Goal: a mean nearest-neighbour distance of 2.362 Å for FePI (Pmn2_1), within 0.001 Å, by varying the strain along [010] under uniaxial stress. All runs use PBEsol+U in VASP 6.6.1. Only the settings -2, -1, 0, +1 and +2 % are available for runs.

A first run at 0 % yields 2.358 Å. The current value is too low. Since stretching a crystal usually moves its atoms apart, the next run uses +1 %, which gives 2.360 Å. Drawing a straight line through the last two runs puts the target at about +2.0 %. The run at +2 %, nearest to it, gives 2.362 Å. That is close enough to 2.362 Å, and no further runs are made.